A wanted transverse speed of sound within a set of crystals that contain zinc

Here we search 13 crystals that contain zinc for a transverse speed of sound of 4.49 km/s within 0.08 km/s. We run rigid-ion Morse calculations in LAMMPS 22 Jul 2025, one candidate after the other. For every candidate we already know the mean atomic mass, as the following table shows.

```
candidate      structure  mean atomic mass (u)
ZnCr4CoO8          F-43m                    33
MgZnO2            P4/mmm                    30
MnZn5O6             P3m1                    40
Zn2SiSnO6            R-3                    37
MgZnSi2O6             Cm                    24
MgZn5O6               R3                    37
Zn4SiGeO8            I-4                    35
MgZn6O7             Imm2                    38
MgZnGeO4              Cm                    32
Mg5Zn2O7            R-3m                    26
ZnNiO2                Cm                    39
Zn4SiGeSn2O12         R3                    40
Mg3ZnSn2O8            Pm                    36
```

Earlier results for crystals that contain zinc suggest a trend: a higher mean atomic mass usually comes with a lower transverse speed of sound. The choice of candidates follows this trend.

We begin with Zn4SiGeSn2O12, which gives 3.94 km/s.

We fell short, so next comes Zn2SiSnO6, whose mean atomic mass of 37 u is lower. Its result is 2.73 km/s.

With Zn2SiSnO6, the result moved away from the target although the mean atomic mass pointed the other way. We take this into account and go on. We fell short, so next comes Mg5Zn2O7, whose mean atomic mass of 26 u is lower. Its result is 4.75 km/s.

That is too high, so we turn to a crystal with a higher mean atomic mass: MgZnO2, with 30 u. It gives 4.42 km/s.

This result agrees with 4.49 km/s within the tolerance, and the search ends with this crystal after four runs.